We look for the biaxial strain in the (010) plane that brings the density of Co2NiCu2 (Imm2) to 8.87 g/cm³, with a tolerance of 0.01 g/cm³. Each run uses MACE-MPA-0 in MACE. Only the settings -0.5, 0, +0.5 and +1 % are available for runs.

Run one uses 0 % and returns 8.91 g/cm³. So far the result is too high. We know that stretching a crystal usually lowers its density. This tells us which side to search, and the next run uses +0.5 %, which gives 8.87 g/cm³. That meets the target within the tolerance. The search ends here, after two runs.